We search for the biaxial strain in the (0001) plane that brings the minimum direct gap of Ga2CS (P3m1) to 0.929 eV within 0.010 eV, using PBE+D3 in ABINIT. The structures are relaxed with PBE first and then used as they are. The setup permits calculations at 0, +1, +2 and +3 % and at no other settings.

The first run, at +1 %, gives 0.953 eV. That is too high, and one run does not show which way to go, so the second run uses 0 %. It gives 0.998 eV.

The linear estimate from the last two runs puts the target near +1.5 %. We run the closest setting, +2 %, and get 0.892 eV. The available settings do not include one that hits the target. Settings +1 % and +2 % are adjacent and their results enclose 0.929 eV, but both miss the tolerance. Setting +1 % gives the closer value, 0.953 eV. A straight line through the two results crosses the target at about +1.4 %.